At which biaxial strain in the (010) plane does the volume per atom of NiPtSi2 (Pmc2_1) come to 13.95 Å³, within 0.02 Å³? The following runs with PBE in VASP settle this. Calculations are available only at the following settings: 0, +0.8, +1.6 and +2.4 %.

The search begins with a run at 0 %, which gives 13.84 Å³. So far the result is too low, and stretching a crystal usually gives it more volume. The search therefore moves to +1.6 %, on the side that corrects this, and obtains 14.06 Å³. Drawing a straight line through the last two results, we expect the target near +0.80 %. We run the closest available setting, +0.8 %, and get 13.95 Å³. That is close enough to 13.95 Å³ to fall within the tolerance, and the search stops after three runs.